At which strain along [0001] under uniaxial stress does the band gap of ScInCdO4 (R3m) come to 1.675 eV, within 0.008 eV? This was determined from r2SCAN calculations in the unnamed plane-wave code. All calculations were performed on structures relaxed beforehand with PBE. Only the settings -1.5, 0, +1.5 and +3 % are accessible in the present set of runs.

Starting from 0 %, we obtain 1.626 eV. A second run at +1.5 %, made because the first value was too low and the direction not yet known, yields 1.572 eV.

The linear estimate from the last two runs is about −1.4 %. Choosing the nearest setting, −1.5 %, gives 1.678 eV. No further settings were tried, as this value falls within the tolerance. The search thus required three runs.